### Target density for TlFeO3 (R-3c): search over biaxial strain in the (10-10) plane

Calculations with PBE in VASP are used to determine the biaxial strain in the (10-10) plane at which the density of TlFeO3 (R-3c) equals 9.28 g/cm³, within 0.02 g/cm³. Runs can be performed at -3, -2, -1 and 0 %, and at no other setting.

A first calculation at 0 % gives 9.02 g/cm³. It is known that stretching a crystal usually lowers its density. As the value was too low, the search moved to -1 %, and the result was 9.12 g/cm³. Linear estimation from the last two runs places the target near -2.6 %. The closest available setting, -3 %, gives 9.34 g/cm³. The linear estimate from the last two runs is about -2.5 %. The run is made at -2 %, the nearest available setting, and gives 9.23 g/cm³. Neither -3 % nor -2 % gives a result within the tolerance of the target value, although the target of 9.28 g/cm³ lies between their results and no setting lies between them. The best available result is 9.23 g/cm³, at -2 %. By linear interpolation, the target would be reached near -2.5 %.